The task is to find the biaxial strain in the (100) plane at which SiGe3O8 (P2/m) has a density of 5.67 g/cm³, within 0.01 g/cm³. The calculations use r2SCAN in VASP. The available settings are limited to -1, 0, +1 and +2 %.

The search begins at 0 %, which gives 5.78 g/cm³. So far the value is too high. It is known that stretching a crystal usually lowers its density. This points to +1 % as the next setting. The result is 5.73 g/cm³.

A straight line through the last two runs reaches the target near +2.2 %. The nearest available setting is +2 %, which gives 5.67 g/cm³. This lies within the tolerance. The search ends after three runs.